# A target change in volume per atom among mercury-doped crystals

There are 10 mercury-doped crystals to choose from. We look for one with a change in volume per atom of 4.7 %, within 0.1 %, calculating one candidate at a time with MACE-MPA-0 in MACE 0.3.16. Earlier calculations give the distance to the site's neighbours of every candidate. These values are collected in the following table.

| candidate | crystal structure | defect | mean distance to neighbours (Å) |
|---|---|---|---|
| LaIn5Rh | P4/mmm | Hg-doped, cell of 28 atoms | 3.3432 |
| AgInTe2 | R-3m | Hg-doped, cell of 28 atoms | 3.1253 |
| ScInO3 | R32 | Hg-doped, cell of 40 atoms | 2.4233 |
| ScIn3O6 | R3 | Hg-doped, cell of 40 atoms | 2.3992 |
| In2AsN | R3m | Hg-doped, cell of 28 atoms | 2.5201 |
| AlInBAs3 | P3m1 | Hg-doped, cell of 24 atoms | 2.5968 |
| Al6SbAs5 | P3m1 | Hg-doped, cell of 48 atoms | 2.6593 |
| AlGaIn2Sb4 | Pmm2 | Hg-doped, cell of 32 atoms | 2.8301 |
| GaInCu2O4 | Pmma | Hg-doped, cell of 32 atoms | 2.3544 |
| Zn4SeS3 | R3m | Hg-doped, cell of 32 atoms | 2.5464 |

Among mercury-doped crystals, a larger distance to the site's neighbours has in earlier results mostly gone together with a smaller change in volume per atom. The search draws on this tendency.

A first calculation for Hg-doped Zn4SeS3 gives a change in volume per atom of 1.9 %.

The value lies below the target. A smaller distance to the site's neighbours is called for, and Hg-doped GaInCu2O4, at 2.3544 Å, gives 4.7 %.

This meets the target of 4.7 % within the tolerance. The crystal sought has been found after two runs.